## Target Fermi velocity for TaSiC2 (R3m): search over strain along [1-100] under uniaxial stress

This search targets a Fermi velocity of 3.80 ×10⁵ m/s, within 0.01 ×10⁵ m/s, for TaSiC2 (R3m), varying the strain along [1-100] under uniaxial stress. All runs use r2SCAN in VASP. Calculations are available only at the following settings: -2.4, -1.6, -0.8 and 0 %.

Starting at -0.8 %, the calculation returns 3.75 ×10⁵ m/s. Too low so far. The direction cannot be inferred from a single run, so the next run is at 0 %, with a result of 3.79 ×10⁵ m/s. The deviation from the target is within the tolerance. The search therefore ends.